Calculations with PBE in Quantum ESPRESSO are made, candidate by candidate, to find which of 12 crystals that contain cobalt reaches a density of 6.322 g/cm³ within 0.200 g/cm³. The mean atomic mass is already known for each candidate and is listed below.

```
candidate  structure  mean atomic mass (u)
FeCoPt          I4mm                   103
Co2Ge       P6_3/mmc                    63
YCoCuP2        I-4m2                    55
HfCo3B2       P6/mmm                    63
CoNiRu2        P-6m2                    80
Ti4Co5Pt      P4/mmm                    68
Co3S4          Fd-3m                    44
MnCo       CsCl type                    57
AlCoMo          P31m                    61
Sc2CoSiN4      P-6m2                    29
Mn2CoPd        P-6m2                    69
Co3PtSi4          R3                    61
```

Among crystals that contain cobalt, a higher mean atomic mass has mostly gone with a higher density in earlier results. The choice of candidate is guided by this.

1. Calculation of the first candidate, FeCoPt, yields 13.192 g/cm³.
2. As the last value lies above the target, YCoCuP2, with a lower mean atomic mass of 55 u, follows. It yields 6.307 g/cm³.

The target of 6.322 g/cm³ is met, so this is the crystal that was looked for.